The question is at which biaxial strain in the (100) plane the density of BaCa2AsP (P4mm) equals 2.887 g/cm³, to within 0.006 g/cm³. It is answered by SevenNet-l3i5 calculations carried out in SevenNet 0.13.0. Runs are available only at the following settings: -1.6, -0.8, 0, +0.8 and +1.6 %.

At +1.6 %, the calculated value is 2.831 g/cm³. Because stretching a crystal usually lowers its density, and the value obtained so far is too low, the search moves to 0 %. This run gives 2.885 g/cm³. The result agrees with the target of 2.887 g/cm³ within the tolerance. The search is complete after two runs.